Among 15 crystals of two elements, the search looks for one whose volume per atom comes to 9.79 Å³, give or take 0.70 Å³, calculating candidates one by one with HISS in the unnamed code. Each candidate comes with a known mean atomic mass, collected in the table below.

| candidate | structure | mean atomic mass (u) |
|---|---|---|
| HfMo2 | cubic Laves | 123.5 |
| MgO | rock salt | 20.2 |
| AlN | wurtzite | 20.5 |
| GaN | wurtzite | 41.9 |
| Mg2Ge3 | C2/m | 53.3 |
| SnO2 | rutile | 50.2 |
| VW3 | Fm-3m | 150.6 |
| InAs | zinc blende | 94.9 |
| ZnS | wurtzite | 48.7 |
| ZnTe | zinc blende | 96.5 |
| HfW2 | cubic Laves | 182.1 |
| Mg2C3 | C2/m | 16.9 |
| PbSe | rock salt | 143.1 |
| GaBi | rock salt | 139.4 |
| SiS2 | P3_221 | 30.7 |

Among crystals of two elements, the mean atomic mass and the volume per atom tend to rise together in earlier results, so a higher mean atomic mass points to a larger volume per atom. This helps decide where to look.

The first candidate is GaN, and its volume per atom comes out at 11.14 Å³. The value lies above the target. A lower mean atomic mass is needed, and AlN, with 20.5 u, gives 10.23 Å³. With that, the target of 9.79 Å³ is met within the tolerance, and the search has found its crystal after two runs.